Out of 11 crystals of two elements, which one comes to a transverse speed of sound of 2.0 km/s, within 0.1 km/s? We check the candidates one after another with SevenNet-0 in SevenNet.

The mean nearest-neighbour distance of every candidate is known from previous calculations. Here they are:

| candidate | structure | mean nearest-neighbour distance (Å) |
|---|---|---|
| NbN | I4_1md | 2.248 |
| TaPd | R-3m | 2.864 |
| MnCu3 | Cmmm | 2.576 |
| ZrZn2 | cubic Laves | 2.772 |
| FeCo3 | P2/m | 2.405 |
| MoN | WC type | 2.191 |
| Co4Cu | Cm | 2.460 |
| VZn3 | Cu3Au type | 2.711 |
| MgZr3 | Pm-3n | 2.915 |
| Ge3C5 | P-43m | 1.756 |
| Cr5W2 | C2/m | 2.491 |

Earlier results for crystals of two elements offer a useful guide: those with a larger mean nearest-neighbour distance mostly have a lower transverse speed of sound.

First up is Ge3C5, and its transverse speed of sound is 4.7 km/s. That is too high, so the next pick has a larger mean nearest-neighbour distance: MnCu3, at 2.576 Å. It gives 1.9 km/s. So this is the crystal we set out to find, and it took two runs to get there.